The aim is to find the pressure that brings the lattice parameter a of ScAgO3 (P6_3cm) to 6.117 Å, to within 0.005 Å. Each run is a calculation with TPSS in VASP. Calculations are available only at 0, 2, 4 and 8 GPa.

At 0 GPa, the first calculation gives 6.172 Å. The value found up to this point is too high. Pressure usually shortens the lattice parameters, so the search moves to 2 GPa, where the result is 6.142 Å.

A straight line through the last two runs reaches the target at about 3.7 GPa. The nearest available setting is 4 GPa, which gives 6.114 Å. The result is within the tolerance, and with that the search is complete after three runs.

Each of the runs described so far appears in the table below, in the order in which it was carried out.

```
pressure (GPa)  a (Å)
0               6.172
2               6.142
4               6.114
```